Using MACE-MPA-0+D3(BJ) in MACE, runs on InAs (zinc blende) are made at several values of share of In replaced by B until the lattice parameter a comes to 6.13 Å, within 0.01 Å. No settings other than 0, 3.7, 6.25 and 12.5 % could be computed in this series.

At 12.5 %, the result was 5.97 Å. Since the first run already sat at the end of the range and fell short of the target, the only settings left to test are on the opposite side. Setting 6.25 % was taken next and gave 6.05 Å. The target was approached but not reached. The next run was therefore made further along, at 3.7 %, and it gave 6.08 Å. Since the last step did not go far enough, 0 % was tried next. The result was 6.13 Å. The target is thus met within the tolerance, and the search concludes.